## Dependence of the Fermi velocity of InBSb2 (P3m1) on the biaxial strain in the (11-20) plane and search for a target value

The aim is to identify the biaxial strain in the (11-20) plane for which the Fermi velocity of InBSb2 (P3m1) equals 4.85 ×10⁵ m/s to within 0.03 ×10⁵ m/s. This is addressed by calculations with GPAW at the PBE+D3(BJ) level. Prior to these calculations, all structures had been relaxed with PBEsol. Runs can be carried out at -1.6, -0.8, 0, +0.8 and +1.6 % and at no other settings.

The initial run is performed at 0 % and gives 4.76 ×10⁵ m/s. With the value too low and the direction of change not yet known, a second setting, −0.8 %, is tried. This gives 4.57 ×10⁵ m/s.

The direction of the last step proved wrong. A calculation at +0.8 %, on the other side, gives 4.84 ×10⁵ m/s. The result therefore agrees with the target of 4.85 ×10⁵ m/s within the tolerance, so no further runs were made. In total, three runs were required.